At which share of S replaced by Se does the band gap of Al2CdS4 (spinel) reach 1.48 eV, within 0.01 eV? LDA calculations in VASP answer this. Calculations are available only at the following settings: 0, 37.5, 62.5, 87.5 and 100 %.

At 37.5 %, the first run yields 1.73 eV. This is too high, and one run does not show which way to go. A second run at 62.5 % gives 1.59 eV. Drawing a straight line through the last two results puts the target near 82 %. At 87.5 %, the nearest setting, the value is 1.48 eV. With this value inside the tolerance, the search is complete after three runs.